The task was to determine the biaxial strain in its plane that brings the minimum direct gap of ZrSe3 (single layer) to 0.63 eV within 0.02 eV. I used PBEsol in VASP for this. As it stands, we can compute results at 0, +1.2, +2.4 and +4.8 % and at no other settings.

I began at 0 %, which gave 0.45 eV.

+2.4 % was tried next, because the first run, made at the end of the range of settings, gave a value that was too low and left candidates on one side only. It gave 0.78 eV.

A linear estimate based on the last two runs gives about +1.3 %, so I took the nearest available setting, +1.2 %. It gave 0.62 eV.

With this result the target is met within the tolerance, after three runs.